Searching crystals that contain germanium for a chosen minimum direct gap

The search covers 13 crystals that contain germanium, looking for one with a minimum direct gap of 1.716 eV, within 0.100 eV. Each candidate is calculated separately with PBEsol in FLEUR. The mean atomic masses of all candidates are known from the start:

| candidate | mean atomic mass (u) |
|---|---|
| TiPdGe (half-Heusler) | 75.6 |
| HfGe2SnO6 (P4/mmm) | 53.8 |
| TiZn2GeO6 (R3) | 34.7 |
| TiGeO4 (I-4m2) | 30.7 |
| ZrGeO4 (Cmmm) | 38.0 |
| HfPtGe (half-Heusler) | 148.7 |
| GeSnO2 (P4mm) | 55.8 |
| Si3Ge (P-3m1) | 39.2 |
| HfGeO4 (P-42_1m) | 52.5 |
| CaLi2GeO4 (I-42m) | 23.8 |
| Ge4SnTe2Se3 (R3m) | 90.1 |
| Si2Ge (P3m1) | 42.9 |
| Ru2SiGe (P2_1) | 75.7 |

A pattern from earlier results for crystals that contain germanium helps here: those whose mean atomic mass is higher mostly have a minimum direct gap that is smaller.

1. For TiGeO4, the first candidate, the result is 2.648 eV.
2. The value is above the target, so the next choice is GeSnO2, with a higher mean atomic mass of 55.8 u, and it gives 1.716 eV.

The value lies within the tolerance, which makes this crystal the answer to the search.